## Finding the pressure that gives B6PN5 (P-6m2) a target density

The aim of this search is to find the pressure at which the density of B6PN5 (P-6m2) reaches 2.59 g/cm³, within 0.02 g/cm³. Each run is a rev-vdW-DF2 calculation in VASP. The set of settings for which runs can be carried out is fixed to 0, 2, 4 and 8 GPa.

The search starts at 4 GPa, where the result is 2.45 g/cm³. A result that is too low can be corrected with a known relation, namely that pressure raises the density. Following it, the search continues at 8 GPa, which gives 2.58 g/cm³. That is close enough to the target of 2.59 g/cm³, and the search stops after two runs.